One at a time, 10 crystals that contain gallium are calculated with MS1 in VASP until one gives a formation energy of -2.255 eV/atom within 0.070 eV/atom.

As a starting point, the table below gives the mean nearest-neighbour distance of each candidate from earlier calculations.

```
candidate          mean nearest-neighbour distance (Å)
SrGa2Pt3 (P6/mmm)                                 2.67
GdGa3O6 (C2/m)                                    1.90
Ba3Ga2O6 (I4/mmm)                                 2.16
SrGa2Ir3 (P6/mmm)                                 2.64
SrGa2Au3 (P6/mmm)                                 2.76
Hf3Ga2 (P4/mbm)                                   2.67
SrGa2Ag3 (P6/mmm)                                 2.81
Sc3GaInN5 (R3m)                                   2.24
Ga2Ru (Fddd)                                      2.55
Ti2GaMo (P4/mmm)                                  2.73
```

Guided by earlier results for crystals that contain gallium, in which a larger mean nearest-neighbour distance mostly accompanies a higher formation energy, the search picks candidates accordingly. First in line is SrGa2Ir3, with a formation energy of -0.446 eV/atom. A smaller mean nearest-neighbour distance is needed, and GdGa3O6 (1.90 Å) is calculated next, returning -2.279 eV/atom. This identifies the crystal sought, which concludes the search.